Problem: find the share of Gd replaced by Y for which the density of GdScO3 (Pnma) equals 5.38 g/cm³ within a tolerance of 0.09 g/cm³. Calculations use HSE06 in the unnamed code. Consider only 0, 25, 50, 75 and 100 %, since runs at any other setting are not possible here.

The run at 0 % returns 6.65 g/cm³. At the outermost setting the value is too high. The remaining candidates all lie on one side, and the next is 50 %. This run gives 5.81 g/cm³. The line through the two most recent results meets the target at roughly 76 %. Rounded to an available setting, this is 75 %, giving 5.38 g/cm³. Since this agrees with the target 5.38 g/cm³ within the tolerance, the search stops here.